We want the strain along [100] under uniaxial stress at which FeCo4 (I4/mmm) has a density of 9.23 g/cm³, give or take 0.01 g/cm³. The runs below use PBEsol in VASP 6.6.1. You can't pick an arbitrary value here. Runs are possible only at -2, -1, 0, +1 and +2 %.

At -2 % the result is 9.27 g/cm³. The value so far is too high. Since stretching a crystal usually lowers its density, the next setting to try is 0 %, and that gives 9.18 g/cm³. A straight line through the last two runs reaches the target at about -1.1 %. The nearest available setting is -1 %, which gives 9.23 g/cm³. That is within the tolerance, so the search stops here.